**Target density of MgZnO2 (R3m) and the pressure that yields it**

This section determines the pressure that gives MgZnO2 (R3m) a density of 4.26 g/cm³, within 0.01 g/cm³, from rigid-ion Morse calculations in LAMMPS. The available settings are limited to 0, 2, 4, 6 and 8 GPa.

The search begins at 2 GPa, which gives 4.31 g/cm³.

So far the result is too high. From physics, pressure raises the density. This points to 0 GPa, and the run gives 4.25 g/cm³. This value is within the tolerance, which ends the search.